Which of 14 crystals that contain magnesium has a band gap of 1.7 eV, to within 0.1 eV, is determined by calculating one candidate after another with LDA in FLEUR MaX-R8.1. The crystal structures were relaxed beforehand with PBEsol.

The table below summarizes the mean atomic mass of each candidate, which does not need to be calculated.

| candidate | structure | mean atomic mass (u) |
|---|---|---|
| MgZnO2 | P4/mmm | 30.4 |
| Mg3Zn2O5 | R-3m | 28.4 |
| MgZnO2 | Cmmm | 30.4 |
| Na2MgZnAs2 | P-4m2 | 47.6 |
| MgAg | CsCl type | 66.1 |
| MgZnO2 | P3m1 | 30.4 |
| MgSnTeS | P4/mmm | 75.7 |
| MgZn2CdO4 | P3m1 | 41.4 |
| KMgH3 | cubic perovskite | 13.3 |
| TmMg3 | Cu3Au type | 60.5 |
| Ca2MgHgPd | Imm2 | 82.3 |
| MgCuAg | Imma | 65.2 |
| MgCd3Se2S2 | P3m1 | 72.9 |
| MgS | zinc blende | 28.2 |

For crystals that contain magnesium, a higher mean atomic mass has been found in earlier results to go mostly with a smaller band gap, and the selection was guided accordingly.

The search is started with MgSnTeS, which gives 0.0 eV.

As the value falls short of the target, a candidate with a lower mean atomic mass is chosen, namely MgZn2CdO4 (41.4 u), which yields 0.5 eV.

With the result below the target, KMgH3 is selected next for its lower mean atomic mass of 13.3 u. This yields 2.2 eV.

Assuming a linear relation between the last two points, the target corresponds to a mean atomic mass of roughly 21.6 u. Among the candidates left, MgS is closest at 28.2 u, and it yields 3.2 eV.

The rule of thumb is not followed by MgS, whose result moved away from the target. Factors other than the mean atomic mass therefore play a role, and the search is continued. With the result above the target, MgZnO2 (P4/mmm) is selected next for its higher mean atomic mass of 30.4 u. This yields 1.6 eV.

This crystal is thus the one sought, and no further candidates were calculated. In total, five runs were made.